Sought: one of 13 crystals that contain titanium with a density of states near the Fermi level of 0.75 states/eV per atom, within 0.02 states/eV per atom. Candidates are calculated one at a time with PBE in CP2K. Values of the volume per atom, taken from earlier calculations, are listed for all candidates.

| candidate | volume per atom (Å³) |
|---|---|
| HfTi2N3 (I4/mmm) | 10.41 |
| TiNi3Cu3W (Pmm2) | 12.81 |
| Ti2Mo2CN3 (Imm2) | 10.15 |
| TiTaNb2C4 (P2/m) | 10.93 |
| TiAl (P3m1) | 16.85 |
| TiMoN2 (P4/mmm) | 9.89 |
| HfTi2CN2 (Imm2) | 10.53 |
| TiW4 (C2/m) | 15.98 |
| TiB (Pnma) | 10.66 |
| Ti3VSi4 (Pm) | 14.50 |
| TiTaSi2 (R-3m) | 16.68 |
| TiNbSi4 (I4/mmm) | 16.69 |
| Ti2NbMoC4 (P2/m) | 10.44 |

Among crystals that contain titanium, those with a larger volume per atom have mostly had a higher density of states near the Fermi level in earlier results, and the search uses this.

The search starts with TiAl, which gives 0.89 states/eV per atom. The value lies above the target, so Ti3VSi4 is chosen for its smaller volume per atom, 14.50 Å³. It yields 0.55 states/eV per atom. The last two results, joined by a straight line, suggest a volume per atom of about 15.88 Å³. The nearest candidate still available is TiW4 at 15.98 Å³. It gives 0.64 states/eV per atom. The result lies below the target, so TiNbSi4 is tried next, as its volume per atom is larger (16.69 Å³). It gives 0.67 states/eV per atom. The four runs ended without a result for 0.75 states/eV per atom. No untried candidate has a volume per atom between 16.69 Å³ and 16.85 Å³, the range in which the results and the search rule place the wanted crystal. The closest was TiNbSi4, with 0.67 states/eV per atom.